Using PBEsol in VASP 6.6.1, we determined the biaxial strain in the (001) plane required for the in-plane stress of SiO2 (rutile) to equal 5.47 GPa within 1.00 GPa. Runs are available at -2, -1, +1 and +2 % and at no other settings.

The search started at -1 %, where the value obtained was -5.64 GPa.

The value obtained so far was too low. Since more stretching needs more tensile stress, the next run used +1 %, which gave 4.94 GPa.

The result is within the tolerance, and no further runs were needed. In total the search took two runs.